Tuning the minimum direct gap of ZnSiN2 (R3m) by biaxial strain in the (0001) plane

Calculations with PBE in VASP were used to locate the biaxial strain in the (0001) plane at which the minimum direct gap of ZnSiN2 (R3m) came to 0.54 eV, within 0.01 eV. Only the settings 0, +0.5, +1 and +1.5 % were available for the calculations.

The search began at 0 %, which gave 0.58 eV.

An extreme setting was used first, and its result was too high. This left settings on one side only. Of these, +0.5 % was calculated next, with a result of 0.54 eV.

This value fell within the tolerance, so the search was concluded after two runs.